Which of these 11 crystals of space group I-4m2 reaches a heat capacity at 300 K of 23.37 J/(K·mol of atoms), to within 0.20 J/(K·mol of atoms)? Candidates were calculated one by one, PET-OMAD-S in UPET.

For guidance, the known mean atomic mass of every candidate is listed below.

| candidate | mean atomic mass (u) |
|---|---|
| AlIn2Sb2P | 88.5 |
| Al2InSbAs2 | 73.4 |
| AlIn4Sb5 | 109.5 |
| MgCd2Te2S | 89.4 |
| AlIn2AsP2 | 65.6 |
| AlIn2Sb2As | 95.8 |
| SiGe5 | 65.2 |
| B3SbAs2 | 50.7 |
| ZnCd2Te3 | 112.2 |
| HfNiRuSi2 | 78.9 |
| Lu2VAsO8 | 50.3 |

Earlier results for crystals of space group I-4m2 show that those with a higher mean atomic mass mostly have a higher heat capacity at 300 K. That guides the choice here.

The calculated heat capacity at 300 K of MgCd2Te2S, the first candidate, is 23.76 J/(K·mol of atoms).

Above target, so the next candidate has a lower mean atomic mass: HfNiRuSi2 at 78.9 u. It gives 22.05 J/(K·mol of atoms).

A straight line through the last two results puts the target at a mean atomic mass of about 87.0 u. The closest remaining candidate is AlIn2Sb2P (88.5 u), which gives 23.34 J/(K·mol of atoms).

This crystal meets the target within the tolerance. Total: three runs.